Goal: a density of 4.20 g/cm³ (within 0.01 g/cm³) for Al2GaAs3 (Imm2), reached by changing the biaxial strain in the (001) plane. Calculations were done with PBEsol in GPAW. The possible settings were 0, +1, +2 and +3 %, and runs were restricted to these.

The search began at +3 %. The result was 4.08 g/cm³.

Because stretching a crystal usually lowers its density and the last result was too low, the next setting followed directly: +2 %. Its run gave 4.12 g/cm³.

A straight line through the last two runs reached the target at about 0.0 %. The nearest available setting was 0 %, which gave 4.19 g/cm³.

This was close enough to 4.20 g/cm³, which ended the search after three runs.